## Searching among films that contain zirconium for a wanted electron affinity

Among 8 films that contain zirconium, I searched for the one whose electron affinity is 2.382 eV, with a tolerance of 0.100 eV. I calculated the electron affinity for each candidate in turn using r2SCAN+D3(BJ)-ATM in the unnamed code.

The table below lists the band gap of each candidate, taken from earlier calculations.

```
candidate	crystal structure	film	band gap (eV)
ZrO2(110)	P2_1/c	3.6 Å	4.255
Zr5Si5Se4O16(001)	–	13 Å, Se at the surface	0.698
Zr5Si5S4O16(001)	–	13 Å, S at the surface	1.680
BaZrO3(100)	I4/mcm	11.9 Å	4.041
ZrSO(101)	P4/nmm	9.3 Å	1.632
ZrSiO4(001)	–	13 Å, O at the surface	4.580
Li2MgZrO4(100)	I-4m2	4.2 Å	4.371
Sr2ZrTiO6(100)	I4/m	5.6 Å	4.068
```

Among films that contain zirconium, a larger band gap mostly goes with a smaller electron affinity, according to earlier results. This helped me decide which candidate to try.

I started with Zr5Si5S4O16(001), which gave 4.535 eV.

To bring the result down, I went to ZrO2(110), which has a larger band gap (4.255 eV). Its result was 2.396 eV.

I reached the target with ZrO2(110) at 2.396 eV, after two runs.